This section searches 11 point defects in crystals that contain titanium for one whose maximum gap near the Fermi level equals 3.020 eV, allowing a deviation of 0.100 eV. Each candidate is calculated separately in the unnamed plane-wave code with r2SCAN+D3(BJ)-ATM. Earlier calculations provide the change in volume per atom for every candidate. These values are collected below.

```
candidate    crystal structure                      defect  change in volume (%)
TiZnO3                     R-3  Ag-doped, cell of 40 atoms                 1.696
ZrTiS4                   P-3m1  Bi-doped, cell of 24 atoms                 3.999
ZrTiSe2S2                 P3m1  Br-doped, cell of 24 atoms                 1.659
TiO2                  P4_2/mnm   F-doped, cell of 24 atoms                 1.172
Sr3Ti2O7                I4/mmm  Zr-doped, cell of 48 atoms                 2.002
HfTi2Pt4Sb4              I-42m  Zr-doped, cell of 44 atoms                 0.695
TiSn3O8                   C222                    11.1% Sb                 0.575
HfTi3O8                   Immm  Sn-doped, cell of 36 atoms                 1.329
Hf3TiO8                  P-43m  Sb-doped, cell of 48 atoms                 1.279
SrTiO3                  I4/mcm  Cl-doped, cell of 40 atoms                 3.281
TiS2                 CdI2 type  Hf-doped, cell of 27 atoms                 2.024
```

Earlier results for point defects in crystals that contain titanium show that those with a larger change in volume per atom mostly have a smaller maximum gap near the Fermi level. This tendency guides the choice of candidates here. As the first candidate, Hf-doped TiS2 is calculated, yielding a maximum gap near the Fermi level of 0.265 eV. Since the result falls short of the target, the next candidate is chosen with a smaller change in volume per atom. This is TiSn3O8 with 11.1% Sb, with a change in volume per atom of 0.575 %, and its calculation yields 3.055 eV. This crystal is therefore the one that was sought, and the search ends after two runs.